Screening crystals that contain gallium by maximum zone-centre phonon frequency without LO shift

This search uses MACE-MPA-0 in MACE to calculate the maximum zone-centre phonon frequency without LO shift of 9 crystals that contain gallium, one at a time, until one comes to 656 cm⁻¹ within 20 cm⁻¹.

Already known for all candidates is the mean atomic mass, listed below.

| candidate | structure | mean atomic mass (u) |
|---|---|---|
| Mg2Ga3InO8 | R-3m | 35.76 |
| Al2Ga6As7N | P3m1 | 63.17 |
| Sc2AlGa3N6 | P31m | 34.18 |
| GaAgAsCl | I2_12_12_1 | 71.99 |
| GaIn3Sb2As2 | P3m1 | 100.94 |
| GaCo2Re | Heusler | 93.45 |
| GaCo3Ge2 | P6/mmm | 65.30 |
| Al5GaN6 | P31m | 24.06 |
| TiGaP | P-62m | 49.52 |

For crystals that contain gallium, earlier data suggest the mean atomic mass and the maximum zone-centre phonon frequency without LO shift mostly move in opposite directions: a higher mean atomic mass usually means a lower maximum zone-centre phonon frequency without LO shift. This steers the search.

The first candidate is GaIn3Sb2As2, with a maximum zone-centre phonon frequency without LO shift of 215 cm⁻¹. Too low, so the next pick has a lower mean atomic mass. That is TiGaP, at 49.52 u, and it comes out at 414 cm⁻¹. Since the value falls short, we turn to Al5GaN6, with a lower mean atomic mass of 24.06 u. The result is 717 cm⁻¹. Joining the last two results with a straight line suggests a mean atomic mass near 29.19 u. Among those left, Sc2AlGa3N6 is nearest with 34.18 u. It comes out at 676 cm⁻¹. This is the crystal we were looking for, found after four runs.